Question: at which biaxial strain in the (110) plane does the mean nearest-neighbour distance of Ba2TiSnO6 (P4/mmm) reach 2.172 Å, within 0.002 Å? Calculations with PET-OMat-S in UPET answer it. Runs are possible only at -3, -2, -1 and 0 %.

A run at 0 % opens the search with 2.193 Å. The current result is too high. It is known that stretching a crystal usually moves its atoms apart. This points to -1 %, which gives 2.182 Å.

The linear estimate from the last two runs is about -1.9 %. We run at -2 %, the closest available setting, and get 2.172 Å. With this result inside the tolerance, the search ends. It takes three runs in all.

This table collects the runs described above and keeps their original order.

| strain (%) | mean nearest-neighbour distance (Å) |
|---|---|
| 0 | 2.193 |
| -1 | 2.182 |
| -2 | 2.172 |